Here we're looking for the biaxial strain in the (0001) plane that gives Ti4C3N (R-3m) a density of 5.242 g/cm³, within 0.020 g/cm³. The calculations are done with PBEsol in VASP. The runs are limited to -2.4, -1.2, 0, +1.2 and +2.4 %, with nothing in between.

First try: 0 %, which gives 5.139 g/cm³.

We know that stretching a crystal usually lowers its density. With the current value too low, the sensible next step is −1.2 %, and that gives 5.231 g/cm³.

This is close enough to 5.242 g/cm³, within the tolerance, so the search is done after two runs.